We wanted to find the biaxial strain in the (001) plane at which GeTe (rock salt) had an in-plane stress of 2.286 GPa, give or take 0.500 GPa. For that we ran PBEsol in the unnamed plane-wave code. Only the settings -3, -1.5, +1.5 and +3 % are admissible for the calculations.

We opened with a run at −3 %. It returned −5.724 GPa. Since more stretching needs more tensile stress, and our value was too low, we went to +1.5 % next. It came out at 2.304 GPa. That landed within the tolerance, which ended the search.